For CoNiPt2Si2 (R3m), the pressure is varied until the volume per atom reaches 13.060 Å³ within 0.060 Å³. Each run is an r2SCAN calculation in VASP 6.6.1. At present, the runs are limited to 0, 5, 10 and 20 GPa.

First, at 5 GPa: 13.345 Å³. It is known that pressure lowers the volume per atom. With the current value too high, the next setting is 10 GPa, and it gives 13.056 Å³. That result is close enough to 13.060 Å³, and the search stops after two runs.